Adjustment of pressure to reach a set mean nearest-neighbour distance for LaScSi2O7 (C2)

Calculations with PBE in GPAW 26.7.0 were used to find at which pressure the mean nearest-neighbour distance of LaScSi2O7 (C2) came to 1.729 Å, within 0.002 Å. The runs were restricted to the following settings: 0, 4, 8, 12 and 16 GPa.

The search began at 0 GPa, where the calculation gave 1.755 Å. The value so far was too high. Since pressure usually brings the atoms closer together, the next run used 8 GPa, which gave 1.735 Å. The straight line through the two most recent results crossed the target near 10.4 GPa. At 12 GPa, the nearest available setting, the result was 1.728 Å. The result lay within the tolerance around the target of 1.729 Å, so no further run was made.

The runs were entered in the following table in the order in which they were performed.

```
pressure (GPa)	mean nearest-neighbour distance (Å)
0	1.755
8	1.735
12	1.728
```